### Target band gap among crystals of space group I-42m that contain phosphorus

The question is which of 9 crystals of space group I-42m that contain phosphorus has a band gap of 0.766 eV, within 0.040 eV. The band gap is calculated for one candidate at a time with LDA in GPAW 26.7.0.

The volume per atom of each candidate, known from earlier calculations, is listed in the table below.

```
candidate,volume per atom (Å³)
NiSi3P4,16.97
In4AsP3,25.26
Al4AsP3,20.63
In4SbP3,26.57
Ga3InP4,21.12
In4BiP3,27.14
AlGa3P4,20.08
Ga4As3P,21.73
InB3P4,14.01
```

The candidates were chosen with the help of a trend seen in earlier results for crystals of space group I-42m that contain phosphorus: where the volume per atom is larger, the band gap is mostly smaller.

The first candidate is AlGa3P4, for which 1.468 eV is obtained. Since the value is too high, a larger volume per atom is looked for. In4AsP3 (25.26 Å³) is chosen and gives 0.350 eV. Since the value is too low, a smaller volume per atom is looked for. Ga4As3P (21.73 Å³) is chosen and gives 0.770 eV. This crystal matches the target of 0.766 eV within the tolerance and is taken as the result of the search.